Which pressure gives VCoB2 (I-4m2) a lattice parameter c of 15.044 Å, to within 0.005 Å? Runs with PBEsol in VASP 6.6.1 settle the question. Only the settings 0, 2.5, 5 and 7.5 GPa are available for runs.

The search begins at 0 GPa, which gives 15.082 Å. The current value is too high. From physics we know that pressure usually shortens the lattice parameters, so 2.5 GPa is the sensible next choice. It yields 15.045 Å. With this result the search is complete.